**Searching films that contain phosphorus for a target electron affinity**

This page records a search among 12 films that contain phosphorus for an electron affinity of 4.309 eV (tolerance 0.030 eV). Calculations were done one by one with vdW-DF-C09 in SIESTA. The crystal structures were relaxed with PBEsol before these calculations.

I collected the band gap of the candidates from earlier calculations in this table:

| candidate | crystal structure | film | band gap (eV) |
|---|---|---|---|
| Ga2PN(11-20) | P3m1 | 5.3 Å | 1.057 |
| GaIn2AsP2(010) | Imm2 | 18.4 Å | 0.878 |
| Bi4PClO4(010) | C2/m | 7.7 Å | 1.001 |
| GaP(110) | zinc blende | 13.5 Å | 0.861 |
| Ga3AsP2(100) | I-4m2 | 7.8 Å | 1.046 |
| Ga3SbP2(11-20) | P3m1 | 8.0 Å | 0.875 |
| Al3Ga2AsP4(11-20) | R3m | 5.8 Å | 0.350 |
| AlGa3AsP3(11-20) | R3m | 9.7 Å | 0.852 |
| InBAsP(11-20) | P3m1 | 7.4 Å | 0.775 |
| CdSnP2(11-20) | R3m | 4.2 Å | 1.350 |
| Al2Ga2P3Cl3(100) | C2 | 20.5 Å | 1.243 |
| AlB3PN3(010) | Cm | 4.2 Å | 0.624 |

The choice follows a trend seen earlier among films that contain phosphorus, where a larger band gap mostly goes with a smaller electron affinity. First candidate: CdSnP2(11-20), with 4.088 eV. That is too low, so next is a crystal with a smaller band gap: Al2Ga2P3Cl3(100), with 1.243 eV. It gives 4.258 eV. Below the target, so I went to a smaller band gap. Ga2PN(11-20) (1.057 eV) gives 4.287 eV. This is the crystal I was looking for, so the search ends here.